# Pressure required for a target mean nearest-neighbour distance of Cd3SnTe2S2 (P4/mmm)

The pressure is sought at which Cd3SnTe2S2 (P4/mmm) has a mean nearest-neighbour distance of 2.8675 Å within 0.0010 Å. Each run is a PET-OMat-S calculation in UPET. Runs can be performed at 0, 0.5, 1 and 2 GPa and at no other setting.

A first run at 0 GPa yields 2.8788 Å. So far the value is too high, and pressure usually brings the atoms closer together. This points to 0.5 GPa, which gives 2.8731 Å.

The last two runs, joined by a straight line, reach the target at about 0.99 GPa. The run at 1 GPa, the nearest setting, yields 2.8674 Å. The target 2.8675 Å is met within the tolerance, which ends the search after three runs.